The question is which of 10 crystals of space group P-6m2 has a net spin moment per atom of 0.12 μB, within 0.01 μB. We calculate the net spin moment per atom one candidate at a time with optB88-vdW in VASP 6.6.1. The crystal structures had been relaxed beforehand with PBE+D3(BJ).

For each candidate, the density of states near the Fermi level from earlier calculations is listed below.

```
candidate  DOS within 0.2 eV of the Fermi level (states/eV per atom)
NbFeS4                                                         0.696
VMoS4                                                          0.330
VGaSe2S2                                                       0.708
VAsSe4                                                         0.373
VFeSe2S2                                                       0.537
VBiSe4                                                         0.571
ReWSe2S2                                                       0.492
VWSe2S2                                                        0.438
VPSe4                                                          0.350
VSbSe4                                                         0.445
```

Among crystals of space group P-6m2, those with a higher density of states near the Fermi level mostly have a larger net spin moment per atom as well, judging by earlier results. That shapes which candidate we try.

1. The first candidate is VBiSe4, and its net spin moment per atom comes out at 0.16 μB.
2. That is too high, so we move to a crystal with a lower density of states near the Fermi level: VFeSe2S2, at 0.537 states/eV per atom. It gives 0.34 μB.
3. Against the rule of thumb, VFeSe2S2 ends up further from the target. Density of states near the Fermi level is only part of the picture, so the search goes on. Since the value is too high, we try VMoS4, which has a lower density of states near the Fermi level of 0.330 states/eV per atom. Result: 0.12 μB.

This crystal fits the requirement, which wraps up the search after three runs.